The question addressed is which of 12 crystals that contain boron has a density of 4.9 g/cm³, within 0.1 g/cm³. The density is calculated one candidate at a time with revPBE+D3(BJ) in CP2K 2026.2. Each candidate is listed below with its mean atomic mass, which was known beforehand.

| candidate | mean atomic mass (u) |
|---|---|
| InBAs2 (R3m) | 69 |
| GaB3SbN3 (Pmm2) | 33 |
| InB2AsP2 (P3m1) | 46 |
| AlBSb2 (P-4m2) | 70 |
| AlB3N4 (Imm2) | 14 |
| BN (zinc blende) | 12 |
| LiBSe2 (P3m1) | 44 |
| RbBC7 (Amm2) | 20 |
| GaB6Sb2As5 (R3m) | 54 |
| BN (rock salt) | 12 |
| BN (WC type) | 12 |
| BN (NiAs type) | 12 |

In choosing candidates, use is made of earlier results for crystals that contain boron, in which a higher density was mostly found where the mean atomic mass was higher.

A first calculation was made for RbBC7, giving 2.4 g/cm³. To bring the result up, a candidate with a higher mean atomic mass is needed. The next calculation is for AlBSb2, with a mean atomic mass of 70 u, and gives 5.1 g/cm³. From a straight line through the last two points, the target is expected at a mean atomic mass of about 66 u. The run was made for InBAs2, whose mean atomic mass of 69 u is closest, giving 5.6 g/cm³. With InBAs2, the result moved in the wrong direction, contrary to the rule of thumb. The mean atomic mass alone is evidently not decisive, and the search was carried on. Since the result was too high, GaB6Sb2As5 was chosen next for its lower mean atomic mass of 54 u. A value of 5.7 g/cm³ was obtained. Contrary to the rule of thumb, GaB6Sb2As5 gave a value further from the target, which shows that the mean atomic mass does not decide the matter alone. The search was then continued. Since the result was too high, LiBSe2 was chosen next for its lower mean atomic mass of 44 u. A value of 4.2 g/cm³ was obtained. Drawing a straight line through the last two results gives a mean atomic mass of about 49 u for the target. Among those left, InB2AsP2 (46 u) is nearest, and it yielded 4.9 g/cm³. This is the crystal that was looked for, and no further candidates are examined. In total, six runs were required.